Screening crystals of space group P2/m for a particular minimum direct gap

Here, 9 crystals of space group P2/m are candidates for a minimum direct gap of 5.4 eV, with a tolerance of 0.1 eV. Their minimum direct gaps are calculated singly with PBE, run in VASP, until one fits. The crystal structures used here had previously been relaxed with PBEsol.

The mean atomic mass is already known for each candidate and is listed in the following table.

```
candidate   mean atomic mass (u)
BaCaMg4As4                  57.4
BaCaMg4Bi4                 111.1
InAg7O4                     77.8
NaLaCd4P4                   73.5
BaSrP4O12                   30.0
Zr3TiO8                     37.5
Hf3SiO8                     57.6
Si2GeSnO8                   31.3
BaCaMg4P4                   39.9
```

Previous results for crystals of space group P2/m reveal that the mean atomic mass and the minimum direct gap tend to move in opposite directions, those with a higher mean atomic mass mostly having a smaller minimum direct gap. This helps to narrow the search. Beginning with Zr3TiO8, the minimum direct gap is found to be 2.4 eV. The last result lies below the target, which points to a crystal with a lower mean atomic mass. BaSrP4O12, at 30.0 u, produces 5.4 eV. The search is complete: BaSrP4O12 gives 5.4 eV, close enough to 5.4 eV. In total, two runs were needed.